## Searching among crystals that contain copper for a chosen maximum zone-centre phonon frequency without LO shift

The aim is to find which of 9 crystals that contain copper has a maximum zone-centre phonon frequency without LO shift of 609.0 cm⁻¹, within 20.0 cm⁻¹. The maximum zone-centre phonon frequency without LO shift is calculated with MACE-MPA-0 in MACE, one candidate at a time.

The volume per atom of each candidate is already known from earlier calculations and is listed in the table below.

```
candidate,volume per atom (Å³)
Ni2CuTeO6 (R3),10.8
InNiCu (I4mm),14.5
BaCaCu2O4 (Amm2),15.2
CuAuHgI4 (P222),37.6
AlCdCuO3 (P3m1),10.9
Co2Cu2Ag (C2/m),12.9
Cu3BiTe4 (I-42m),29.5
Ni3Cu2Sn2 (C2/m),16.2
Cu6Ag6Sn3Sb (Pmm2),17.2
```

The search is guided by a trend seen in earlier results for crystals that contain copper, where a larger volume per atom mostly comes with a lower maximum zone-centre phonon frequency without LO shift.

1. Starting with InNiCu, we obtain 191.6 cm⁻¹.
2. To raise the value toward the target, we move to a smaller volume per atom with Ni2CuTeO6, whose volume per atom is 10.8 Å³. Its result is 620.6 cm⁻¹.

That value is close enough to the target of 609.0 cm⁻¹, so this crystal is the one sought.